Search among crystals that contain platinum for a given mean nearest-neighbour distance

Task: find which of 11 crystals that contain platinum has a mean nearest-neighbour distance of 2.493 Å, within 0.010 Å. The mean nearest-neighbour distance is calculated for one candidate at a time with PBE in VASP 6.6.1. The following table gives the mean atomic mass of every candidate, known in advance.

```
candidate           mean atomic mass (u)
AuPt (P4/nmm)                      196.0
Al3Co3CuPt (P4mm)                   64.5
CrPtSe2 (P-3m1)                    101.3
FePtSe2 (P-3m1)                    102.2
Fe2Ni5Pt3 (P4/mmm)                  99.0
FePd2Pt (Fmmm)                     115.9
CoPtSeS (P-6m2)                     91.3
SrMgPt6O8 (Pm-3)                    88.1
PtW (P4/mmm)                       189.5
AlPt (CsCl type)                   111.0
AlCuPt (Imm2)                       95.2
```

Among crystals that contain platinum, earlier results show that a higher mean atomic mass mostly goes with a larger mean nearest-neighbour distance. This guides the choice of candidates. The search starts with Fe2Ni5Pt3, whose mean nearest-neighbour distance comes out as 2.514 Å. Next, with a lower mean atomic mass: AlCuPt (95.2 u), giving 2.637 Å. Against the rule of thumb, AlCuPt moved the result away from the target. Mean atomic mass alone does not decide, and the search goes on. Since the value is too high, the next candidate is Al3Co3CuPt, whose mean atomic mass is lower (64.5 u). Result: 2.479 Å. Too low. A candidate with a higher mean atomic mass is next, SrMgPt6O8 (88.1 u), which gives 2.129 Å. For SrMgPt6O8, the result moved the wrong way despite its mean atomic mass, so the rule of thumb is not exact. The search goes on. Since the value is too low, the next candidate is CoPtSeS, whose mean atomic mass is higher (91.3 u). Result: 2.498 Å. The search stops here, since this crystal matches 2.493 Å.